This part looks for a crystal among 10 crystals that contain silicon whose band gap is 4.98 eV, with a tolerance of 0.08 eV. Candidates are calculated one after the other with HSE06, using the unnamed plane-wave code. Before these calculations, the crystal structures were relaxed with r2SCAN, which is another method.

The following table gives the mean atomic mass of all candidates, which is known beforehand.

```
candidate         mean atomic mass (u)
Ca2SiGeN4 (I-4)                  29.61
Zn2Si2As3P (C2)                  55.33
ZrRuSi (Pnma)                    73.46
Ti2WMoSi4 (Pmm2)                 60.98
CdCu2SiSeS3 (Cm)                 55.34
Si7Sn (R3m)                      39.41
Ti2TaWSi4 (Pmm2)                 71.61
Ti2SiGe (Cmmm)                   49.11
Si7Sn3 (R3m)                     55.27
Si14Ge4SnC (P1)                  40.72
```

For crystals that contain silicon, previous calculations suggest that a higher mean atomic mass usually goes together with a smaller value of the band gap. The search made use of this trend.

The first calculation is for CdCu2SiSeS3 and gives 2.09 eV.

The result lies below the target, so Ca2SiGeN4 is tried next, as its mean atomic mass is lower (29.61 u). It gives 5.01 eV.

With this value inside the tolerance, this crystal is the one that was looked for.